This search looks for the pressure that brings the mean nearest-neighbour distance of SiGeO4 (P6_3mc) to 1.6200 Å within 0.0030 Å. All runs use PBEsol in GPAW. At present, the calculations can be carried out at 0, 5, 10 and 20 GPa only.

The first run, at 0 GPa, gives 1.6379 Å. So far the result is too high. It is known that pressure usually brings the atoms closer together. Following this, the search moves to 10 GPa and obtains 1.6032 Å.

The linear estimate through the last two points is about 5.2 GPa. At 5 GPa, the nearest setting available, the result is 1.6193 Å. The search is complete after three runs, since the value meets the tolerance.